We wanted to find the biaxial strain in the (0001) plane at which PrTiO3 (R-3c) had a mean nearest-neighbour distance of 2.0839 Å, give or take 0.0020 Å. For that we ran PET-OMat-S in UPET. Only the settings -2, -1, 0, +1 and +2 % are admissible for the calculations.

The first run, at 0 %, gave 2.1048 Å.

At this point the value was too high. We knew that stretching a crystal usually moves its atoms apart, so we moved to −2 %, which gave 2.0852 Å. This result was close enough to the target of 2.0839 Å, and the search ended after two runs.